For GaIn2As3 (Cm), the share of In replaced by Al is adjusted until the volume per atom comes to 25.9 Å³, within 0.4 Å³. The volume per atom is calculated with PBE in the unnamed code. Runs are available only at 0, 12.5, 62.5, 75 and 100 %.

The first run, at 75 %, gives 24.5 Å³.

This lies below the target. A single run cannot show the trend, so the next run is at 62.5 %. The result is 24.9 Å³.

The last two runs, joined by a straight line, point to about 31 %. The next run is at 12.5 %, the nearest setting. It gives 27.1 Å³.

The settings 12.5 % and 62.5 % are neighbours. The target of 25.9 Å³ lies between their results. Neither result is within the tolerance. The closer one is 62.5 %, with 24.9 Å³. A straight line between the two results reaches the target at about 40 %.